**Which of the crystals of space group R32 that contain oxygen reaches a target Young's modulus**

Among 10 crystals of space group R32 that contain oxygen, we look for a crystal whose Young's modulus equals 107.53 GPa within 7.00 GPa. Each candidate is calculated in turn with PBE in VASP 6.6.1.

For each candidate, the volume per atom is known from earlier calculations and appears in the table below.

```
candidate  volume per atom (Å³)
ZnSnO3                    11.90
ScGaO3                    11.06
HfCdO3                    13.52
BaSc2B2O7                 18.08
LiMgOs2O6                 10.48
Ca2SiCO6                  13.58
GeO2                      19.41
ScAlO3                    10.34
SnO2                      26.99
ZnSiO3                     9.20
```

The choice follows a trend from earlier results for crystals of space group R32 that contain oxygen: those with a larger volume per atom mostly show a lower Young's modulus.

For ZnSiO3, the first candidate, we obtain a Young's modulus of 210.86 GPa.

Being above the target, this points to a crystal with a larger volume per atom, and BaSc2B2O7, at 18.08 Å³, yields 46.42 GPa.

The straight line through the last two results meets the target at a volume per atom of about 14.78 Å³, so Ca2SiCO6, with 13.58 Å³, comes next. It gives 78.88 GPa.

The last two results place the target at a volume per atom of about 9.61 Å³ on a straight line. Nearest among the remaining crystals is ScAlO3 (10.34 Å³), which gave 257.49 GPa.

A linear estimate from the last two points suggests a volume per atom near 13.06 Å³. The closest remaining candidate is HfCdO3, at 13.52 Å³, giving 112.35 GPa.

This crystal meets the requirement, and no further candidates need checking.